## A crystal with the wanted longitudinal speed of sound among crystals of space group I-4 that contain tellurium

I looked for a longitudinal speed of sound of 2.79 km/s, within 0.04 km/s, among 8 crystals of space group I-4 that contain tellurium. Each candidate was calculated in turn, using r2SCAN in VASP. Here is the volume per atom of each candidate from earlier calculations.

| candidate | volume per atom (Å³) |
|---|---|
| AlGaAg2Te4 | 30.668 |
| GaInAg2Te4 | 32.335 |
| Al2CuAgTe4 | 28.978 |
| GaInHgTe4 | 34.133 |
| Cd4TeSeS2 | 28.521 |
| BeTeO4 | 14.807 |
| In2CdTe4 | 36.391 |
| AlCdAgHgTe4 | 32.987 |

Earlier results for crystals of space group I-4 that contain tellurium show that those with a larger volume per atom mostly have a lower longitudinal speed of sound. I used that to pick the next candidate. The first run was for GaInHgTe4. It gave a longitudinal speed of sound of 2.84 km/s. Too high. Next was In2CdTe4, with a larger volume per atom of 36.391 Å³. The result was 2.82 km/s. That matches 2.79 km/s within the tolerance. This is the one. It took two runs.